## Tuning the density of SrGeO3 (cubic perovskite) by biaxial strain in the (111) plane

The aim was to find the biaxial strain in the (111) plane at which the density of SrGeO3 (cubic perovskite) reached 6.39 g/cm³, within 0.02 g/cm³. This was done with PET-OMat-S calculations in UPET. The calculations were restricted to the settings -3.6, -2.4, -1.2 and 0 %, and no other values were accessible.

The search began at -2.4 %, which gave 6.26 g/cm³. The value so far was too low. Since stretching a crystal usually lowers its density, the next run used -3.6 %, which gave 6.38 g/cm³. Since this fell within the tolerance, the search stopped after two runs.